The goal is a volume per atom of 24.764 Å³, within 0.060 Å³, for ZnPbS2 (R-3m). The setting to adjust is the biaxial strain in the (0001) plane, and each run uses rev-vdW-DF2 in VASP. The settings that can be run are -4.5, -3, -1.5 and 0 %, and nothing in between.

We start at 0 % and obtain 25.474 Å³. So far the result is too high, and it is known that stretching a crystal usually gives it more volume. The search therefore continues with -3 % and obtains 24.770 Å³. Since this is within the tolerance, no further runs are needed. In total the search took two runs.